The task is to find the biaxial strain in its plane that brings the mean nearest-neighbour distance of ZrTiTe2Se2 (single layer) to 2.691 Å, within 0.001 Å. Calculations with PBE in the unnamed code answer it. At present the workflow accepts just the settings 0, +0.75, +1.5 and +3 %.

Our first run uses 0 % and returns 2.669 Å.

The last run leaves the value too low. It is known that stretching a crystal usually moves its atoms apart. Accordingly, the next run takes +1.5 %, giving 2.680 Å.

By a linear estimate, the target lies at about +3.00 %. The run at +3 %, the nearest available setting, gives 2.691 Å.

That meets the tolerance, and the search for 2.691 Å ends here.